**Setting the pressure to obtain a given volume per atom for Au2S (Pn-3m)**

Calculations with PBEsol in Quantum ESPRESSO locate the pressure at which the volume per atom of Au2S (Pn-3m) comes to 22.826 Å³, accepting a deviation of 0.050 Å³. We compute this quantity only at 0, 1, 2 and 4 GPa.

The first run, at 0 GPa, gives 23.860 Å³. The value so far is too high. Since pressure lowers the volume per atom, the next run uses 2 GPa, which gives 23.323 Å³.

A straight line through the last two runs reaches the target at about 3.9 GPa. The nearest available setting, 4 GPa, gives 22.850 Å³. With this value inside the tolerance around the target of 22.826 Å³, the search concludes.